The task is to find the biaxial strain in the (001) plane at which Li5GaTeN2 (P4/mmm) has an in-plane stress of 0.70 GPa. A deviation of 0.07 GPa is allowed. Each run is a calculation with PBEsol, done in VASP. Only the following settings can be computed: -1, -0.5, +0.5 and +1 %.

First, a run at -1 %. This gives -0.73 GPa. The value so far is too low. We know that more stretching needs more tensile stress. So the next setting is -0.5 %, on the side this points to. It gives -0.36 GPa. Draw a straight line through the last two results. It meets the target near +0.93 %. We run at +1 %, the closest setting. The result is 0.66 GPa. This is within the tolerance, so the search ends.